The maximum zone-centre phonon frequency without LO shift of crystals of three elements: locating a chosen value

Here 16 crystals of three elements are searched for a maximum zone-centre phonon frequency without LO shift of 422.5 cm⁻¹, within 20.0 cm⁻¹, with one candidate at a time calculated by PET-OMat-S in UPET.

For each candidate, earlier calculations give the volume per atom shown in the table.

```
candidate  structure  volume per atom (Å³)
MgSc2Tl      Heusler                  22.9
Hf4CdPt         C2/m                  20.6
ZrTa6C7         R-3m                  11.4
NbW2Si6         C2/m                  14.0
Al6Ni2Ru       P-3m1                  15.8
ZrTa4C5         C2/m                  11.5
CoNi2Cu        I-4m2                  11.0
SiGeSn3          R3m                  30.5
CrAgTe2        P-3m1                  24.1
CaSnS3           R3m                  23.1
NbV2C           Cmcm                  12.0
Ta3Nb4N7      I4/mmm                  11.0
Ru4SiGe          P-6                  14.1
Sc5Al2N7        R-3m                  10.7
RuSnS4          Cmmm                  20.9
Ge3SeS2         Immm                  21.0
```

For crystals of three elements, earlier results indicate that the maximum zone-centre phonon frequency without LO shift is mostly lower where the volume per atom is larger. The search uses this as a guide.

For RuSnS4, the first candidate, the result is 385.9 cm⁻¹.

With the result below the target, Hf4CdPt is chosen for its smaller volume per atom of 20.6 Å³. It gives 166.7 cm⁻¹.

For Hf4CdPt, the result moved away from the target, against the rule of thumb, so the volume per atom is evidently not all that counts. The search goes on. Next, because the value is too low, comes ZrTa4C5, whose volume per atom of 11.5 Å³ is smaller. Its result is 640.1 cm⁻¹.

Linear estimation from the last two results suggests a volume per atom of about 15.7 Å³. Nearest among those left is Al6Ni2Ru, with 15.8 Å³, which gives 306.8 cm⁻¹.

A straight line through the last two results puts the target at a volume per atom of about 14.3 Å³. Of those left, Ru4SiGe comes nearest (14.1 Å³), and it gives 438.5 cm⁻¹.

Since this is within the tolerance of the target value, this crystal is the one that was looked for, found after five runs.